At what biaxial strain in the (100) plane does the minimum direct gap of Mg3Cd2O5 (I4/mmm) reach 2.057 eV, within 0.010 eV? Calculations with vdW-DF-cx in SIESTA were used to find out. Bear in mind that we can only look at -1.2, 0, +1.2 and +2.4 %, since those are the settings for which runs can be done here.

A first calculation at +2.4 % yields 1.664 eV.

The first run sat at one end of the available settings and its value came out too low. That leaves only the settings on one side, so the next run uses 0 %, which gives 2.022 eV.

Still short of the target, though in the right direction. A run further along, at -1.2 %, yields 2.052 eV.

That is close enough to the target of 2.057 eV, and the search ends.